## Choosing the pressure that gives Ti2PdPtSi4 (Pm) a wanted lattice parameter a

Here the task is to find which pressure gives Ti2PdPtSi4 (Pm) a lattice parameter a of 4.6946 Å, within 0.0020 Å, and r2SCAN calculations in VASP do the work. What we have to work with is a fixed set of settings, namely 0, 2.5, 5, 7.5 and 10 GPa.

First we try 0 GPa. That gives 4.7191 Å. What we have so far is too high. Physics helps here: pressure usually shortens the lattice parameters. Following that, the next setting is 2.5 GPa, and it gives 4.7054 Å. Drawing a straight line through the last two points puts the target near 4.5 GPa, so we go to 5 GPa, the closest available setting, and get 4.6934 Å. That result is within the tolerance, and the search ends.